Which of these 14 crystals of three elements has a minimum direct gap of 2.237 eV, within 0.200 eV? We calculate the minimum direct gap one candidate at a time with PBE+D3(BJ) in GPAW. Structure relaxation was done first, with PBEsol, and the values here build on those structures. For all candidates the mean atomic mass is known in advance:

```
candidate  structure  mean atomic mass (u)
MgAl2O4       spinel                  20.3
Ga5As2P3          Cm                  59.1
GaInO3        I4/mcm                  46.5
AlCuTe2        I-42d                  86.4
Ga2AsP         I-42d                  61.3
Lu2Si2O7        C2/m                  47.1
GaIn2P3         Imm2                  65.4
ZnIn2Se4         I-4                  87.3
ZnSnO3           R3c                  46.4
NaSnP         P6_3mc                  57.6
SiGe3O8         Cmmm                  31.2
Ga2TeS2       I4_1md                  66.2
Al5GaP6         P3m1                  32.5
MgSiN2           R3m                  20.1
```

Earlier results for crystals of three elements show that those with a higher mean atomic mass mostly have a smaller minimum direct gap. We use this to choose the next candidate.

Starting with GaIn2P3, we get 0.914 eV.

Below the target, so a lower mean atomic mass is next: ZnSnO3 with 46.4 u. Result: 1.310 eV.

Too low. We move to a lower mean atomic mass and take Al5GaP6, with 32.5 u, which gives 2.232 eV.

The search stops with this crystal, since it is the one we were looking for.